Screening crystals that contain molybdenum by minimum direct gap

Here the search runs over 13 crystals that contain molybdenum. The aim is a minimum direct gap of 1.377 eV, within 0.010 eV, and each candidate is calculated separately with LDA in FLEUR. A word on the structures: they were relaxed with r2SCAN+D3(BJ) before the calculations reported here. The mean atomic mass is already known for all candidates. It is listed in the following table.

| candidate | structure | mean atomic mass (u) |
|---|---|---|
| Mo2Se3S | P-3m1 | 76.81 |
| MoS2 | R3m | 53.36 |
| WMoSe4 | P-6m2 | 99.28 |
| MoSeS | R3m | 68.99 |
| MoSe2 | R3m | 84.63 |
| WMoS4 | P-6m2 | 68.01 |
| WMoS4 | Cm | 68.01 |
| WMo3Se2S6 | Pm | 68.50 |
| WMoSe2S2 | P-6m2 | 83.64 |
| WMoSe2S2 | P-3m1 | 83.64 |
| WMoS4 | P-3m1 | 68.01 |
| MoS2 | P6_3/mmc | 53.36 |
| Mo2SeS3 | Pm | 61.18 |

For crystals that contain molybdenum, previous results indicate that the mean atomic mass and the minimum direct gap tend to move in opposite directions, those with a higher mean atomic mass mostly having a smaller minimum direct gap. We use this to pick candidates.

Starting with Mo2SeS3, we find a minimum direct gap of 1.512 eV.

The result lies above the target. We therefore turn to a crystal with a higher mean atomic mass, namely WMoS4 (Cm) (68.01 u), and obtain 1.617 eV.

Contrary to the rule of thumb, WMoS4 (Cm) lies further from the target. Evidently the mean atomic mass is not the whole story, and we continue. Since the value is too high, the next candidate is Mo2Se3S, with a higher mean atomic mass of 76.81 u. Its result is 1.369 eV.

Its result lies within the tolerance of the target, so this is the crystal sought, found after three runs.